# Longitudinal speed of sound as a selection criterion for crystals of space group P4/mmm

Calculations with PET-OMAD-S in UPET 0.3.1 are carried out on 12 crystals of space group P4/mmm, one at a time, to find one with a longitudinal speed of sound of 3.4 km/s, within 0.1 km/s. For all candidates, the volume per atom has already been calculated. The values are collected below.

| candidate | volume per atom (Å³) |
|---|---|
| ZrHfC2 | 12.49 |
| Al2CoRu | 12.27 |
| RhRe | 13.94 |
| Sc2AsP | 18.99 |
| CaIn2Sn | 25.09 |
| SrCa | 45.91 |
| CsRbI2 | 52.35 |
| MgCdTeSe | 24.09 |
| Ca2AsH | 21.19 |
| SrCaF4 | 14.57 |
| Cd3SnS4 | 20.59 |
| TaNbN2 | 10.48 |

For crystals of space group P4/mmm, previous results indicate that the longitudinal speed of sound is mostly lower where the volume per atom is larger. The next candidate is chosen on this basis.

1. TaNbN2 is taken as the first candidate. The calculated longitudinal speed of sound is 6.8 km/s.
2. Being above the target, this result points to a crystal with a larger volume per atom. SrCa, whose volume per atom is 45.91 Å³, gives 3.2 km/s.
3. This is too low, so a crystal with a smaller volume per atom is chosen next: CaIn2Sn, with a volume per atom of 25.09 Å³. It gives 3.4 km/s.

This crystal is therefore the one sought, and the search ends after three runs.